Using VASP at the PBE level, we calculate the density of 9 crystals of space group C2/c one at a time until a value of 3.09 g/cm³, within 0.30 g/cm³, is found.

The table below lists the previously known mean atomic mass of each candidate.

```
candidate	mean atomic mass (u)
Cu	63.5
Mo	96.0
VAl4N5	22.9
NaMgSO4F	20.3
Ta	180.9
NaI	74.9
InSbO2	67.1
Br	79.9
Sn	118.7
```

Earlier results for crystals of space group C2/c indicate that those with a higher mean atomic mass mostly also have a higher density, and this trend guides the choice of candidates.

The initial calculation, for NaI, returns a density of 3.57 g/cm³.

As this exceeds the target, a crystal with a lower mean atomic mass is chosen next: InSbO2, with 67.1 u, which gives 5.74 g/cm³.

The calculation for InSbO2 runs against the rule of thumb, moving away from the target, so the mean atomic mass cannot be the only guide. We continue with the remaining candidates. With the value too high, a lower mean atomic mass is sought, and VAl4N5 (22.9 u) is selected. It returns 4.43 g/cm³.

Since the result lies above the target, the next candidate should have a lower mean atomic mass. The choice is NaMgSO4F (20.3 u), giving 2.81 g/cm³.

Agreement with 3.09 g/cm³ is achieved within the tolerance, identifying this crystal as the one sought.